### Searching crystals that contain nitrogen for a chosen band gap

Here we look for a crystal with a band gap of 3.441 eV, within 0.200 eV, among 15 crystals that contain nitrogen. One candidate at a time is calculated with HSE06 using VASP 6.6.1.

From earlier calculations we already know the mean nearest-neighbour distance of each candidate. The table lists them.

| candidate | mean nearest-neighbour distance (Å) |
|---|---|
| AlN (rock salt) | 2.02 |
| Li2HfN2 (P-3m1) | 2.09 |
| Al2PN (P3m1) | 2.02 |
| Li2TiN2 (P-3m1) | 1.99 |
| Na4P3C4N (Pmm2) | 1.87 |
| Al2GaN3 (Imm2) | 1.89 |
| TaNO (P2_1/c) | 2.02 |
| MgZn3C4N8 (C2) | 1.42 |
| MgCN2 (I-42d) | 1.43 |
| Li4BrN (R-3m) | 2.10 |
| CaHfN2 (I4_1/amd) | 2.21 |
| ScAlN2 (P4/nmm) | 2.00 |
| Li2SnN2 (P-3m1) | 2.09 |
| ZnCN2 (R-3m) | 1.47 |
| HfZnN2 (I4_1/amd) | 2.18 |

Among crystals that contain nitrogen, those with a larger mean nearest-neighbour distance have mostly shown a smaller band gap in earlier results. That rule guides the choice here. The first candidate is HfZnN2, and its band gap comes out as 2.137 eV. That falls short, so the next candidate is Li2TiN2, with a smaller mean nearest-neighbour distance of 1.99 Å. Its result is 1.927 eV. The result for Li2TiN2 moved away from the target, against the rule of thumb. So mean nearest-neighbour distance is not all that counts, and the search continues. Because the result is too low, we choose Na4P3C4N, whose mean nearest-neighbour distance of 1.87 Å is smaller. Its result is 3.138 eV. This is too low, so a crystal with a smaller mean nearest-neighbour distance is taken next: ZnCN2, with 1.47 Å. It gives 3.457 eV. This crystal matches the target, which ends the search after four runs.